For LiRuN (P6_3mc), we search for the biaxial strain in the (0001) plane that gives a minimum direct gap of 2.062 eV within 0.006 eV, calculating each setting with PBE0 in VASP 6.6.1. Before the calculations, all structures were relaxed with a different method, PBEsol. Keep in mind that calculations are available only at 0, +0.8, +1.6 and +2.4 %, so the answer has to be one of these settings.

The calculation at 0 % comes out at 2.113 eV. Result of the first run, at an extreme setting: too high. Settings on one side are therefore excluded, and +0.8 % is run next. It gives 2.061 eV. This meets the target of 2.062 eV within the tolerance, so no further runs are needed.